For ZrTiTa2Si4 (Pmmm), the aim is a lattice parameter a of 3.6335 Å, within 0.0020 Å, and the pressure needed for it is sought through calculations with PET-OMat-S in UPET. Runs could be performed at 0, 1.5, 3, 4.5 and 6 GPa and at no other settings.

A first calculation at 0 GPa gives 3.6429 Å.

Here the value was too high, and pressure usually shortens the lattice parameters. The next setting chosen on that basis was 3 GPa, giving 3.6247 Å.

Drawing a straight line through the last two results puts the target near 1.5 GPa, so the next run is at 1.5 GPa, the closest setting available. It gives 3.6342 Å.

That result is within the tolerance, and no further runs were needed.